Runs in ABINIT with PBEsol are used to find the thickness of a film with (110) faces at which the surface energy of ScAuSn (half-Heusler) comes to 1.457 J/m², to within 0.001 J/m². Calculations are limited to 4.5, 6.8, 9.1 and 11.3 Å.

First run at 6.8 Å: the result is 1.454 J/m². That is too low, and one run does not show which way to go. A second run at 4.5 Å gives 1.317 J/m².

The step took the value further off. On the other side, at 9.1 Å, the result is 1.457 J/m². This is close enough, and the search ends.